Volume per atom of TiMoH (Amm2) as a function of biaxial strain in the (001) plane, and where it meets the target

We want to know at which biaxial strain in the (001) plane the volume per atom of TiMoH (Amm2) comes to 11.12 Å³, give or take 0.02 Å³. The calculations were done with PBEsol in VASP. I should say that runs are possible at -2.4, -1.6, -0.8 and 0 % and at nothing in between.

The first setting tried was 0 %, and it gave 11.35 Å³. Up to now the value is too high. It is known that stretching a crystal usually gives it more volume. Following that, the search moves on to -1.6 %, where the result is 11.13 Å³. That meets the target within the tolerance, so there was no need to go further. In all, the search used two runs.